### On the biaxial strain in the (001) plane at which KNaNiF4 (I4mm) attains a set density

Target: a density of 3.324 g/cm³ for KNaNiF4 (I4mm), within 0.010 g/cm³, reached by adjusting the biaxial strain in the (001) plane. Each run is a PBEsol calculation in VASP 6.6.1. Runs are restricted to the settings -2.4, -1.2, 0, +1.2 and +2.4 %.

The first run is made at 0 %. Result: 3.376 g/cm³.
The value so far is too high. Since stretching a crystal usually lowers its density, +2.4 % was run next. It gave 3.266 g/cm³.
A straight line through the last two runs reaches the target at about +1.1 %. The nearest available setting, +1.2 %, gives 3.320 g/cm³.
This is within the tolerance of the target, and the search ends.